# Si3SnC4 (P-43m): strain along [111] under uniaxial stress required for a given volume per atom

This search determined the strain along [111] under uniaxial stress at which the volume per atom of Si3SnC4 (P-43m) equalled 11.571 Å³ within 0.009 Å³, using PET-MAD-S 1.6 in UPET 0.3.1. At no setting other than -1, -0.5, 0, +0.5 and +1 % was a run possible.

The run at +1 % came first and gave 11.754 Å³. It was known that stretching a crystal usually gives it more volume. As the value was too high, 0 % was chosen next, and it gave 11.662 Å³. The straight line through the two most recent results crossed the target near -0.99 %. At -1 %, the nearest available setting, the result was 11.571 Å³. The target of 11.571 Å³ was thereby met within the tolerance, and the search ended after three runs.